**Screening crystals that contain tin by band gap**

I wanted to find, among 9 crystals that contain tin, one with a band gap of 2.49 eV give or take 0.10 eV. Each candidate was calculated in turn with LDA in ABINIT 10.8.3. For the structures I used PBEsol relaxations done in advance, with a different method from the one used here. The table below gives the known mean atomic mass of each candidate.

| candidate | structure | mean atomic mass (u) |
|---|---|---|
| Sn2SeS | P4/mmm | 87 |
| SnC | rock salt | 65 |
| SiSn2C | P3m1 | 69 |
| TiPtSn | half-Heusler | 121 |
| Ba2ZrSnO6 | P4/mmm | 58 |
| HfSnO4 | I4_1/amd | 60 |
| Sc2ZnSnO6 | P-6m2 | 37 |
| Cs2SnCl6 | Fm-3m | 66 |
| Si2SnO6 | C2 | 30 |

In earlier results for crystals that contain tin, the ones with a higher mean atomic mass mostly had a smaller band gap, which is what I used here.

The first run, on Ba2ZrSnO6, gives 3.15 eV. With the value too high, the next candidate is SiSn2C, with a higher mean atomic mass (69 u). It yields 0.00 eV. The straight line through the last two points hits the target around a mean atomic mass of 60 u. HfSnO4 is closest among the rest, with 60 u, and gives 2.43 eV. So this is the crystal I was looking for.